# Finding the shear strain between [0001] and [11-20] that gives AlAs (wurtzite) the wanted minimum direct gap

The question is at which shear strain between [0001] and [11-20] the minimum direct gap of AlAs (wurtzite) reaches 1.657 eV, within 0.004 eV. We answer it with PBEsol calculations in VASP. Runs exist for 0, +1.5, +3 and +4.5 %. Those are the only settings we can pick from.

At 0 %, the first calculation comes out at 1.704 eV. So the opening run was at the edge of the range, and it gave too high a value. There is no room to go further out, which means every remaining candidate is on one side. We take +3 % next and get 1.659 eV. This result is within the tolerance, which ends the search.